Which of 12 crystals that contain zinc has an elastic constant C11 of 109.7 GPa, within 7.0 GPa? The elastic constant C11 is calculated with rigid-ion Morse in LAMMPS 22 Jul 2025, one candidate at a time. Earlier calculations provide the volume per atom of all candidates. They are listed here.

```
candidate       structure  volume per atom (Å³)
MgZnO2              P-4m2                  11.9
MgZn2SiO5          P4/nmm                  10.5
Zn2Ni3O5             R-3m                   9.1
MgZn3Si2Sn2O12         R3                  10.2
Mg3ZnO4             Pm-3m                   9.4
MgZn3O4            P4/mmm                   9.2
ZnSnO3                R32                  11.1
CaZnO2              P-6m2                  14.4
Mg2Zn5O7              R3m                  11.8
MgSc4ZnO8           F-43m                  11.9
SrZnO2             P4/mmm                  13.9
Ti2ZnNiO6              R3                  10.4
```

For crystals that contain zinc, earlier results link the volume per atom to the elastic constant C11: where the volume per atom is larger, the elastic constant C11 is mostly lower. The choice of candidates follows this.

1. The first candidate is Zn2Ni3O5, with an elastic constant C11 of 347.7 GPa.
2. The target lies below this value, so CaZnO2, at a larger volume per atom of 14.4 Å³, is calculated next: 105.2 GPa.

The crystal matches the target of 109.7 GPa. The search ends after two runs.